**Finding the biaxial strain in the (001) plane that gives Al3SbAs2 (Imm2) the wanted strain normal to the plane**

We look for the biaxial strain in the (001) plane at which Al3SbAs2 (Imm2) has a strain normal to the plane of −1.128 %, within 0.200 %, and run SevenNet-l3i5 calculations in SevenNet to find it. Only -2, -1, +1 and +2 % are available as settings for the runs.

At +2 %, the first calculation yields −2.145 %. The current value is too low. Physics tells us that a crystal that is stretched in a plane usually gets thinner across it. On that basis we pick −1 % next and get 1.099 %. A straight line through the last two points meets the target at roughly +1.1 %. At +1 %, the nearest setting, we get −1.075 %. We reach the target with +1 %, which gives −1.075 %.